### Crystals of space group I4/m: selection by formation energy

The aim is to find, among 11 crystals of space group I4/m, one with a formation energy of -1.0467 eV/atom within 0.1000 eV/atom. Candidates are calculated one at a time with SevenNet-l3i5 in SevenNet 0.13.0. Known values of the mean atomic mass for the candidates are as follows.

<table>
<tr><th>candidate</th><th>mean atomic mass (u)</th></tr>
<tr><td>Hf5Se4</td><td>134.26</td></tr>
<tr><td>Ni4Mo</td><td>66.14</td></tr>
<tr><td>Ba2TaBiO6</td><td>76.06</td></tr>
<tr><td>HfNbPb2O6</td><td>78.18</td></tr>
<tr><td>Sr4CaO5</td><td>47.06</td></tr>
<tr><td>Ca2NbRuO6</td><td>37.01</td></tr>
<tr><td>Ir4W</td><td>190.54</td></tr>
<tr><td>Sr2TiSnO6</td><td>43.78</td></tr>
<tr><td>Sr2HfSnO6</td><td>56.84</td></tr>
<tr><td>Ca2ZrHfO6</td><td>44.59</td></tr>
<tr><td>Sr2ZrSnO6</td><td>48.12</td></tr>
</table>

Among crystals of space group I4/m, a higher mean atomic mass has in earlier results mostly gone with a higher formation energy. The search makes use of this.

For the first candidate, Ba2TaBiO6, the formation energy is found to be -2.5405 eV/atom. Since the result is too low, Hf5Se4 is chosen next for its higher mean atomic mass of 134.26 u. The result is -1.0143 eV/atom. This matches the target of -1.0467 eV/atom within the tolerance, so the search is complete.